**Energy above the undeformed crystal of GaSb (zinc blende) as a function of shear strain ε_xy**

For GaSb (zinc blende), the shear strain ε_xy is sought at which the energy above the undeformed crystal equals 4.2 meV/atom, with a tolerance of 0.3 meV/atom. The values are obtained from calculations with PBE in the unnamed code. Only the settings +0.29, +0.57, +0.86, +1.14, +1.43, +1.71 and +2 % are accessible to calculation.

A first calculation is carried out at +0.29 % and returns 0.1 meV/atom. The result so far is too low. The relation that the energy rises as the crystal is deformed further determines the side on which the search continues, and the calculation at +1.14 % yields 1.8 meV/atom. The last run approached the target but did not reach it. Continuing in the same direction, a calculation at +1.43 % returns 2.8 meV/atom. Although the previous step moved toward the target, it fell short. The search continues further at +1.71 %, which yields 4.0 meV/atom. The target is thereby reached within the tolerance, and the search closes after four runs.